The target was a density of 2.06 g/cm³, within 0.30 g/cm³, among 13 crystals of two elements. Calculations used HSE06 in the unnamed plane-wave code, one candidate at a time.

Known values of the mean atomic mass for the candidates were as follows.

| candidate | mean atomic mass (u) |
|---|---|
| BeTe (zinc blende) | 68.31 |
| TiSi2 (Fddd) | 34.68 |
| PdSn2 (fluorite) | 114.61 |
| Mg2Ge3 (C2/m) | 53.30 |
| Sn2C (antifluorite) | 83.14 |
| HgS (rock salt) | 116.33 |
| Zr2N (Pnnm) | 65.48 |
| LaS (rock salt) | 85.48 |
| MoO3 (Pnma) | 35.99 |
| MgS (wurtzite) | 28.18 |
| WSi2 (I4/mmm) | 80.00 |
| Pt3Rh (Cu3Au type) | 172.04 |
| AuSn (rock salt) | 157.84 |

Earlier data on crystals of two elements linked a higher mean atomic mass with a higher density in most cases. This relation, limited to crystals of two elements, directed the search. First, HgS was calculated. Its density came out as 9.25 g/cm³. Above target, so the search moved to a lower mean atomic mass: MoO3 (35.99 u) gave 4.60 g/cm³. Too high. A lower mean atomic mass was sought, and MgS, at 28.18 u, gave 2.06 g/cm³. This was the crystal sought, and the search for 2.06 g/cm³ ended after three runs.